# Matching a target formation energy within crystals that contain manganese

Task: among 9 crystals that contain manganese, find one with a formation energy of -0.2124 eV/atom, within 0.0100 eV/atom. Method: PBEsol. Program: GPAW. One candidate per run.

The candidates, with their known mean atomic mass:

```
candidate,structure,mean atomic mass (u)
Mn3Fe2Co3,R-3m,56.7
MnWB8,P2/m,32.5
MnCo3Ge3Pb,R3,82.1
MgMnGe,P4/nmm,50.6
MnFe3Co4P4,Pm,48.5
TaMnAl10,P312,42.1
BaMnPd2,P4/mmm,101.3
MnW,CsCl type,119.4
MnNiAuGe,F-43m,95.8
```

The choice uses a trend seen before in crystals that contain manganese. Crystals of this kind with a higher mean atomic mass mostly have a higher formation energy.

Run 1 is for MnW. It gives 0.1197 eV/atom.

This is too high. The next choice is MnCo3Ge3Pb, whose mean atomic mass is lower, at 82.1 u. It gives 0.0137 eV/atom.

The last result is too high, so the search moves to a lower mean atomic mass. MgMnGe (50.6 u) gives -0.2085 eV/atom.

This crystal meets the target. The search is complete.